**Finding the biaxial strain in the (0001) plane that gives LiNiO2 (R-3m) the wanted in-plane stress**

Task: find the biaxial strain in the (0001) plane at which the in-plane stress of LiNiO2 (R-3m) reaches 2.95 GPa, within 0.40 GPa. Calculations use PET-OMat-S in UPET 0.3.1. The run grid is fixed at -1.5, -0.75, +0.75 and +1.5 %. Points between these settings cannot be run.

Start at -0.75 %. Result: -2.24 GPa. It is known that more stretching needs more tensile stress. The value is too low, so +1.5 % is the next setting. It gives 4.05 GPa. The target lies between the results at -0.75 % and +1.5 %. Next is +0.75 %, between them. It gives 2.11 GPa. No setting meets the tolerance. The target 2.95 GPa lies between the results for +0.75 % and +1.5 %, two neighbouring settings. Neither is close enough. The nearest is +0.75 %, with 2.11 GPa. A straight line between the two results reaches the target at about +1.07 %.

Table of all runs, in the order performed:

\begin{tabular}{lr}
\hline
strain (\%) & in-plane stress (GPa) \\
\hline
-0.75 & -2.24 \\
1.5 & 4.05 \\
0.75 & 2.11 \\
\hline
\end{tabular}